## Screening crystals that contain zirconium by minimum direct gap

Target: a minimum direct gap of 4.25 eV, within 0.10 eV. Candidates: 13 crystals that contain zirconium. Each is calculated with WC in FLEUR, one at a time. All structures had first been relaxed using LDA. The mean atomic mass of each candidate is already known. It is listed below.

```json
[
  {"candidate": "ZrGeO3 (Amm2)", "mean atomic mass (u)": 42.37},
  {"candidate": "Ba2ZrTiO6 (Fm-3m)", "mean atomic mass (u)": 50.97},
  {"candidate": "ZrHfO4 (Pmmn)", "mean atomic mass (u)": 55.62},
  {"candidate": "SrZrO3 (Amm2)", "mean atomic mass (u)": 45.37},
  {"candidate": "MgZrO3 (Amm2)", "mean atomic mass (u)": 32.71},
  {"candidate": "SrCaZr2O6 (Imm2)", "mean atomic mass (u)": 40.61},
  {"candidate": "ZrO2 (P2_1/c)", "mean atomic mass (u)": 41.07},
  {"candidate": "ZrGeO4 (Pmmn)", "mean atomic mass (u)": 37.98},
  {"candidate": "ZrTiO4 (I-4m2)", "mean atomic mass (u)": 33.85},
  {"candidate": "Zr3N4 (Fd-3m)", "mean atomic mass (u)": 47.10},
  {"candidate": "ZrHfO4 (P-4m2)", "mean atomic mass (u)": 55.62},
  {"candidate": "ZrTiO4 (Cmmm)", "mean atomic mass (u)": 33.85},
  {"candidate": "BaZrO3 (cubic perovskite)", "mean atomic mass (u)": 55.31}
]
```

Earlier results for crystals that contain zirconium show that those with a higher mean atomic mass mostly have a larger minimum direct gap. This guides the choice.

ZrGeO3 is calculated first. The minimum direct gap is 2.95 eV. To bring the value up, a crystal with a higher mean atomic mass is chosen. This is Ba2ZrTiO6 (50.97 u), which gives 2.44 eV. Ba2ZrTiO6 did not follow the expected trend. Its result moved away from the target, so the mean atomic mass does not explain everything. The search continues. To bring the value up, a crystal with a higher mean atomic mass is chosen. This is ZrHfO4 (Pmmn) (55.62 u), which gives 4.21 eV. This crystal is the one that was looked for.